For CdTe (zinc blende), the pressure is sought at which the band gap equals 0.63 eV to within 0.02 eV. Each run uses LDA in VASP 6.6.1. Calculations are available only at 0, 2, 4 and 8 GPa.

The search begins at 4 GPa, with a result of 0.86 eV.

The value is above the target. Since a single run gives no direction, a second run follows at 0 GPa, with 0.63 eV. The result lies within the tolerance, so the search stops here.